From a set of 9 crystals that contain nitrogen, a crystal with a density of 5.5 g/cm³, within 0.3 g/cm³, is to be found by successive LDA calculations with Quantum ESPRESSO.

The following table gives the mean atomic mass of each candidate, which is known in advance.

```
candidate,mean atomic mass (u)
ZrTiN (Pmn2_1),51
Y2BrNF2 (P-6m2),52
Hf3Nb3CrN7 (Cm),69
ScN (P6_3/mmc),29
AlGa3SbN3 (P3m1),50
Zr2N2O (I4/mmm),45
Nb2CN (P4/mmm),53
CaMg2BiN (P4/mmm),62
Hf3CN (R-3),112
```

The choice of candidates is guided by earlier results for crystals that contain nitrogen, in which those with a higher mean atomic mass mostly show a higher density. ScN is calculated first and gives 3.8 g/cm³. Since this result is too low, a crystal with a higher mean atomic mass is selected next: Zr2N2O, with 45 u, which gives 4.4 g/cm³. From a straight line through the two most recent results, a mean atomic mass of about 74 u is expected to meet the target. Hf3Nb3CrN7 (69 u) comes closest among those left and gives 10.9 g/cm³. Linear estimation based on the last two results indicates a mean atomic mass of roughly 49 u. The candidate nearest to this, AlGa3SbN3 at 50 u, results in 5.7 g/cm³. This crystal is therefore the one sought, and the search was ended after four runs.